The aim is to identify, among 12 crystals of space group Cmmm that contain oxygen, a crystal whose band gap is 0.450 eV within 0.090 eV. Calculations with AM05 in SIESTA are performed on one candidate at a time. Structural relaxation preceded these calculations and was performed with PBE.

The mean atomic mass of each candidate is already known and is listed in the following table.

| candidate | mean atomic mass (u) |
|---|---|
| SiGe3O8 | 31.16 |
| VAlO4 | 23.65 |
| VGaO4 | 30.78 |
| La2ScAl3O9 | 36.51 |
| Zr2HfSiO8 | 43.08 |
| HfSnO4 | 60.20 |
| Zr2TiSiO8 | 32.20 |
| NbVO4 | 34.64 |
| VInO4 | 38.29 |
| La2LuAl3O9 | 45.18 |
| TiVO4 | 27.13 |
| SnSiO4 | 35.13 |

For crystals of space group Cmmm that contain oxygen, the mean atomic mass and the band gap have been found to rise together in most cases, which informs the selection of the next candidate. The initial candidate, Zr2TiSiO8, gives a value of 1.502 eV. Since the value exceeds the target, the search turns to a crystal with a lower mean atomic mass, namely VAlO4 (23.65 u). The result is 0.159 eV. A linear estimate based on the last two calculations gives a mean atomic mass of approximately 25.50 u. The search continues with TiVO4, whose mean atomic mass of 27.13 u is the nearest available, and obtains 0.000 eV. Against the expectation from the rule of thumb, TiVO4 gives a value further from the target. The mean atomic mass is therefore not the sole factor, and the search proceeds. Since the value falls short of the target, the search turns to a crystal with a higher mean atomic mass, namely SiGe3O8 (31.16 u). The result is 1.625 eV. A linear estimate from the last two results puts the target near a mean atomic mass of 28.25 u. Of the candidates still available, VGaO4, at 30.78 u, is closest, and its calculation yields 0.371 eV. Accordingly, this is the crystal sought, and no further candidates need to be examined.